Aim: find the biaxial strain in the (0001) plane at which VMnBr2N2 (P-6m2) has a density of states near the Fermi level of 0.64 states/eV per atom, within 0.01 states/eV per atom, using LDA in Quantum ESPRESSO 7.5. The geometries used here were relaxed with rev-vdW-DF2 beforehand. Calculations can be done at -0.75, 0, +0.75 and +1.5 % and at no other settings.

First run at 0 %: 0.57 states/eV per atom. The result is too low. To find the direction, a second run is made at -0.75 %, which gives 0.64 states/eV per atom. The target, 0.64 states/eV per atom, is reached within tolerance, so the search ends here after two runs.